The task is to find the strain along [111] under uniaxial stress that gives LuGa3 (Cu3Au type) a volume per atom of 18.850 Å³ within 0.020 Å³. Each run is an optB88-vdW calculation in VASP 6.6.1. We can run the calculations at 0, +1.5, +3 and +4.5 % and at no other setting.

The first run, at 0 %, gives 18.684 Å³.

So far the value is too low. The next setting follows from the fact that stretching a crystal usually gives it more volume, which points to +1.5 %. Its result is 18.837 Å³. That is within the tolerance, so the search stops here.